Goal for SnTe (CsCl type): find the pressure that gives a density of 8.041 g/cm³, to within 0.050 g/cm³. Runs are done in GPAW 26.7.0 at the r2SCAN level. Calculations are limited to 0, 2, 4 and 8 GPa.

Beginning with 0 GPa, the value comes out at 7.034 g/cm³. Pressure raises the density. With the value too low, that points to 4 GPa as the next setting. Result: 7.614 g/cm³. Drawing a straight line through the two latest results points to roughly 6.9 GPa. At 8 GPa, the nearest setting, the value is 8.048 g/cm³. That is within the tolerance of the target, so the search stops here.